The aim here is to find the share of Sb replaced by Bi at which the lattice parameter c of Y4Sb2S3 (P-6m2) reaches 4.1256 Å, to within 0.0040 Å. This was done with calculations using PET-OMat-S in UPET 0.3.1. It should be said that runs could only be carried out at 0, 25, 50, 75 and 100 %, and no intermediate settings were considered.

At 0 %, the first calculation gives 4.0626 Å. The first run used the setting at one end of the available range, and the value it gave was too low. This meant that only the settings on one side of it were left to try, so the next run used 50 %, which gave 4.0987 Å. Since the last step did not go far enough, the next run was at 75 %, further on. The result is 4.1246 Å. This lies close enough to the target of 4.1256 Å, and the search was therefore stopped after three runs.

All the calculations mentioned so far are collected in the table below, in chronological order.

\begin{tabular}{lr}
\hline
share replaced (\%) & c (Å) \\
\hline
0 & 4.0626 \\
50 & 4.0987 \\
75 & 4.1246 \\
\hline
\end{tabular}